Calculations with PBE in GPAW serve to establish the biaxial strain in the (110) plane at which AlP (zinc blende) attains a mean nearest-neighbour distance of 2.3917 Å, within 0.0030 Å. The available runs are restricted to the settings -2.4, -1.2, 0, +1.2 and +2.4 %.

The first run, at 0 %, gives 2.3865 Å.

As the current value is too low and stretching a crystal usually moves its atoms apart, the search moves to +2.4 %. The result there is 2.4006 Å.

A linear estimate from the last two runs places the target near +0.9 %. The closest setting available, +1.2 %, yields 2.3934 Å.

The result agrees with the target of 2.3917 Å within the tolerance, so no further run is needed.